## A crystal of specified ionisation energy from films with (100) faces

PBE calculations in VASP, one candidate at a time, seek an ionisation energy of 6.10 eV (within 0.09 eV) among 11 films with (100) faces. The crystal structures were relaxed beforehand with r2SCAN.

The band gap of each candidate is known from earlier calculations:

| candidate | crystal structure | film | band gap (eV) |
|---|---|---|---|
| ZrO2(100) | P4_2/nmc | 3.6 Å | 3.56 |
| SnPb2Se3(100) | Immm | 8.5 Å | 0.95 |
| Si5Ge(100) | Imm2 | 3.9 Å, H-capped | 2.09 |
| Sc2GaN3(100) | Cmc2_1 | 16.1 Å | 1.04 |
| MgHg2Te3(100) | I-4m2 | 4.6 Å | 1.47 |
| SiSn(100) | Imm2 | 8.4 Å, H-capped | 1.12 |
| Al2GaAs3(100) | Imm2 | 12.1 Å | 1.03 |
| GaAlN2(100) | P-4m2 | 7.9 Å | 1.81 |
| Sr2TaGaO6(100) | I4/m | 11.1 Å | 3.26 |
| KH2N(100) | P4_2/ncm | 12.4 Å | 2.04 |
| Mg4ZnO5(100) | C2/m | 17.2 Å | 0.26 |

In earlier results for films with (100) faces, the ionisation energy is mostly higher where the band gap is larger. Candidates are chosen accordingly. The first candidate is Sr2TaGaO6(100), with an ionisation energy of 5.84 eV. The result is too low, so ZrO2(100) follows, with a larger band gap of 3.56 eV. It yields 6.12 eV. ZrO2(100) meets the target of 6.10 eV with 6.12 eV, after two runs.